# Exercise: adjusting the pressure to set the volume per atom of I (I4/mmm)

Using GPAW 26.7.0 with r2SCAN+D3(BJ), we search for the pressure at which the volume per atom of I (I4/mmm) equals 35.420 Å³ within 0.300 Å³. Calculations can only be run at the following settings: 0, 2, 4 and 6 GPa.

The first calculation is made at 4 GPa and gives 33.206 Å³. The value so far is too low. Since pressure lowers the volume per atom, the next setting should be 0 GPa, which gives 38.653 Å³. From a straight line through the two most recent points, the target lies near 2.4 GPa. At 2 GPa, the nearest available setting, the result is 35.229 Å³. This is within the tolerance, so the search stops here.

The table below lists every run described above, in the order in which they were carried out.

| pressure (GPa) | volume per atom (Å³) |
|---|---|
| 4 | 33.206 |
| 0 | 38.653 |
| 2 | 35.229 |